### Volume per atom of La2V2O9 (C2/m) as a function of pressure

PBE calculations in SIESTA locate the pressure that gives La2V2O9 (C2/m) a volume per atom of 12.646 Å³, within 0.050 Å³. We can run calculations only at 0, 2.5, 5, 7.5 and 10 GPa.

The search begins at 0 GPa, which gives 13.636 Å³. The current result is too high, and pressure lowers the volume per atom. The search therefore tries 2.5 GPa next and obtains 13.370 Å³. The straight line through the two latest runs hits the target at about 9.3 GPa. We take 10 GPa, the nearest setting, and obtain 12.656 Å³. This lies within the tolerance around the target of 12.646 Å³, so the search stops after three runs.

The runs described above appear below in chronological order.

```json
[
  {"pressure (GPa)": 0, "volume per atom (Å³)": 13.636},
  {"pressure (GPa)": 2.5, "volume per atom (Å³)": 13.370},
  {"pressure (GPa)": 10, "volume per atom (Å³)": 12.656}
]
```